## Dependence of the band gap of Si3GeO8 (C2/m) on the biaxial strain in the (010) plane

This section determines the biaxial strain in the (010) plane that brings the band gap of Si3GeO8 (C2/m) to 3.581 eV, to within 0.010 eV, using PBE as implemented in Quantum ESPRESSO. Calculations are available only at the settings 0, +0.75, +1.5 and +2.25 %.

A first calculation at +2.25 % gives a value of 3.397 eV. The result of the first run, made at an end of the range, is too low. Only settings on one side are left, and +0.75 % comes next, giving 3.520 eV. The last two results, joined by a straight line, point to about +0.01 %. Since the nearest available setting is 0 %, the next run is made there. It gives 3.588 eV. Since this value is within the tolerance of the target value, no further runs are needed.